Which of these 12 crystals that contain bismuth has a Debye temperature of 308.6 K, give or take 6.0 K? One candidate at a time, PBEsol calculations in VASP answer that.

Based on earlier calculations, the candidates have the following mean nearest-neighbour distance:

```
candidate,mean nearest-neighbour distance (Å)
YBiO3 (P3m1),2.307
La2BiSb (P4/mmm),3.251
Cs2NaBiCl6 (Fm-3m),2.915
BaMg2BiAs (C2/m),2.891
K4CdBi2 (R-3m),3.233
TlBiSe2 (R-3m),3.011
Rb2BiAsO6 (Fm-3m),2.112
YBiO3 (P-3m1),2.319
Sr2CaBi2 (P-3m1),3.331
Na6BiSb (P-6m2),3.121
In2BiAs (I-42d),2.716
CaMg2Bi2 (P-3m1),2.986
```

To pick the next candidate, it helps that earlier results for crystals that contain bismuth show the Debye temperature mostly falling as the mean nearest-neighbour distance rises: a larger mean nearest-neighbour distance tends to mean a lower Debye temperature.

A first run on Cs2NaBiCl6 yields 173.4 K.

The value falls short, so the choice falls on YBiO3 (P-3m1), which has a smaller mean nearest-neighbour distance of 2.319 Å. It gives 308.3 K.

Close enough: this is the crystal that was wanted.